Sequential r2SCAN calculations in the unnamed code are used to identify, among 9 crystals of space group P4/nmm, a crystal with an elastic constant C33 of 78.4 GPa within 5.0 GPa.

The mean nearest-neighbour distance of the candidates, known from previous calculations, is listed below.

```
candidate  mean nearest-neighbour distance (Å)
NaMgBi                                    3.06
KLaHfO4                                   2.17
TaPO5                                     1.61
TaNbC2                                    2.22
MoO3                                      1.79
NaMgSb                                    2.98
LiAlSi                                    2.59
NaMgP                                     2.69
NaMgAs                                    2.77
```

For crystals of space group P4/nmm, a lower elastic constant C33 is mostly found together with a larger mean nearest-neighbour distance, according to earlier results. Candidates are chosen accordingly. Starting with LiAlSi, the elastic constant C33 is 87.8 GPa. This is above the target, so the next candidate has a larger mean nearest-neighbour distance: NaMgAs, with a mean nearest-neighbour distance of 2.77 Å. It gives 68.8 GPa. The last two points, taken as linear, give a mean nearest-neighbour distance of about 2.68 Å for the target. The nearest remaining candidate, NaMgP with 2.69 Å, gives 76.2 GPa. With this result, the crystal matching the target of 78.4 GPa is found.